### Matching a target work function within a set of films that contain cadmium

The task is to find, among 10 films that contain cadmium, a crystal with a work function of 4.0 eV within 0.1 eV. We calculate one candidate after another with PBEsol, using VASP 6.6.1. Earlier calculations give the mean nearest-neighbour distance of each candidate, as listed below.

```
candidate            crystal structure                     film  mean nearest-neighbour distance (Å)
CdCoNiGe(110)                     P4mm                    4.0 Å                               2.4735
CaCdPb(10-10)                    P-62m                   20.0 Å                               3.0648
MgCd3(0001)                          –  10 Å, Mg at the surface                               3.0602
CdPtPb(110)               half-Heusler                    4.6 Å                               2.7125
CdCoF4(010)                       Cmmm                   13.9 Å                               2.0582
MgZnCdO3(100)                   P2_1/m                   11.0 Å                               2.0878
Al5Cd2(100)                     I4/mmm                    4.4 Å                               2.8382
TiCd(100)                       P4/nmm                    5.7 Å                               2.7448
Sr5Al3Ga5Cd2(11-20)                  –  11 Å, Cd at the surface                               2.8209
CdPt3(111)                  Cu3Au type                    6.9 Å                               2.7655
```

Earlier results show a trend for films that contain cadmium. When their mean nearest-neighbour distance is larger, their work function is mostly smaller, so I let this guide the choice.

We start with CdCoNiGe(110), whose work function comes out at 4.5 eV. To bring the result down, we look for a crystal with a larger mean nearest-neighbour distance. CdPtPb(110), at 2.7125 Å, gives 4.0 eV. The result falls within the tolerance, so this is the crystal the search is after.